## Identifying, among crystals of space group P6_3mc, a crystal with a given band gap

Which of 10 crystals of space group P6_3mc comes to a band gap of 4.1 eV, within 0.2 eV, was determined through successive AM05 calculations in SIESTA 5.4.2, one candidate per run. The underlying structures are those obtained from an earlier relaxation with r2SCAN. For all candidates, the mean atomic mass is known beforehand, as shown below.

```
candidate  mean atomic mass (u)
Ga2InP3                      58
TiSiC2                       25
ZrSiC2                       36
SiGeO4                       27
WMo3N4                       66
SnSiO4                       35
HfSiO4                       45
TiSiO4                       23
YAgSn                       105
HfSiC2                       58
```

The choice was guided by earlier results for crystals of space group P6_3mc, in which a higher mean atomic mass usually accompanied a smaller band gap.

1. The search begins with Ga2InP3, which gives 0.9 eV.
2. The result lies below the target, and the search moves to a lower mean atomic mass. For TiSiO4 (23 u) the calculation yields 4.0 eV.

This crystal is therefore the one that was sought, and the search ended there.